This study identifies, by calculation, the biaxial strain in the (001) plane required for the effective hole mass of PHF2 (P2_12_12_1) to equal 1.048 mₑ within 0.008 mₑ. All runs use r2SCAN+D3(BJ) as implemented in VASP. Runs are available exclusively at -2.25, -1.5, -0.75 and 0 %, and no intermediate settings were examined.

The first calculation, at -2.25 %, gives 0.999 mₑ. The starting setting lay at the end of the available range and produced a value that was too low. Only settings on one side are thus admissible, and -0.75 %, tested next, gives 1.105 mₑ. From a linear estimate through the last two points, the target should lie at roughly -1.56 %. At -1.5 %, the closest available setting, we obtain 1.051 mₑ. The target is reproduced within the tolerance, and the search terminates at this point.